Let's find, for SiGeSn2O8 (P2/m), the biaxial strain in the (001) plane at which the minimum direct gap is 1.58 eV, allowing 0.03 eV either way. The calculations are done with PBEsol in the unnamed code. The runs available to us cover -3, -2, -1 and 0 %, and nothing in between.

First we try 0 %, which gives 1.46 eV.

Look at where we started: an end of the range, and the value was already too low. Only one direction is left, so we go to -2 %, which gives 1.76 eV.

If the change were linear, the target would be at about -0.8 %. Nearest to that is -1 %, and the run there gives 1.59 eV.

Close enough to 1.58 eV, and the search ends after three runs.